Which of these 12 films that contain ruthenium has a surface energy of 2.125 J/m², give or take 0.050 J/m²? We go through them one by one, computing the surface energy with PBE in the unnamed plane-wave code. From earlier calculations we already know the mean nearest-neighbour distance of each candidate, which is listed here:

```
candidate        crystal structure    film  mean nearest-neighbour distance (Å)
AlRu(110)                CsCl type   8.5 Å                               2.5884
RuS2(001)                     Pnnm  14.4 Å                               2.2588
Al2GaPtRu2(100)               Cmmm  10.6 Å                               2.5907
NiRu3(110)                  Cmc2_1  13.5 Å                               2.5619
Sr2HfRuO6(100)                I4/m  11.4 Å                               2.0870
RuSi(001)                    P2_13  21.3 Å                               2.3969
Al2CoRu(110)               Heusler  10.4 Å                               2.5152
Al4CuRu(100)                P4/nmm  10.3 Å                               2.4876
GdPdRuSi2(100)               I-4m2   8.2 Å                               2.5195
SrRuO3(001)                   Pnma   8.4 Å                               2.0597
NiRu2Si6(100)                 Immm   7.7 Å                               2.3421
La2CoRuO6(010)              P2_1/c   8.6 Å                               2.0590
```

We lean on earlier results for films that contain ruthenium here, which show that those with a larger mean nearest-neighbour distance mostly also have a higher surface energy. Beginning with SrRuO3(001), we get a surface energy of 1.029 J/m². Since that is too low, RuSi(001), with a larger mean nearest-neighbour distance of 2.3969 Å, is next. Result: 2.097 J/m². That settles it: this crystal is the one we were looking for.